Finding the biaxial strain in the (100) plane that gives RhSi (P2_1/c) the wanted mean nearest-neighbour distance

Here's a search for the biaxial strain in the (100) plane at which RhSi (P2_1/c) has a mean nearest-neighbour distance of 2.4080 Å (tolerance 0.0010 Å). All runs are PBE, done in GPAW 26.7.0. Only -1.5, -1, -0.5 and 0 % are available as settings for the runs, so intermediate values can't be checked directly.

Starting at 0 %, the result is 2.4258 Å. The value so far is too high. Since stretching a crystal usually moves its atoms apart, the next setting to try is −1 %, which gave 2.4084 Å. This one is inside the tolerance, which ends the search.